Determination of the share of Ge replaced by Si at which TiCoGe (P-62m) attains a specified density

At which share of Ge replaced by Si does the density of TiCoGe (P-62m) come to 5.8 g/cm³, to within 0.1 g/cm³? This is answered here by PBE calculations using VASP 6.6.1. Runs are limited to the following settings: 0, 33.3, 66.7 and 100 %.

At 33.3 %, a value of 6.7 g/cm³ is obtained. Too high a value is obtained, and with one run alone the direction cannot be judged. A second run at 100 % gives 5.8 g/cm³. Agreement with the target within the tolerance is reached, and the search is closed, two runs having been made.